# Finding the pressure at which NaH (rock salt) reaches a target band gap

I looked for the pressure that brings the band gap of NaH (rock salt) to 3.39 eV, within 0.02 eV, using PBEsol in CP2K and trying one setting after another. Runs are possible only at 0, 3, 6 and 12 GPa, so that is the set of settings to choose from.

At 0 GPa, the first calculation came out at 3.27 eV. With the first run at the very end of the range and its value too low, there was just one direction left to go. 6 GPa came next and gave 3.48 eV. A straight line through the last two runs reaches the target at about 3.4 GPa, and the nearest setting available is 3 GPa, which gave 3.39 eV. Since this lies within the tolerance, the search was complete after three runs.

For reference, the table below lists every run from above in the order it was done.

```
pressure (GPa)  band gap (eV)
0                        3.27
6                        3.48
3                        3.39
```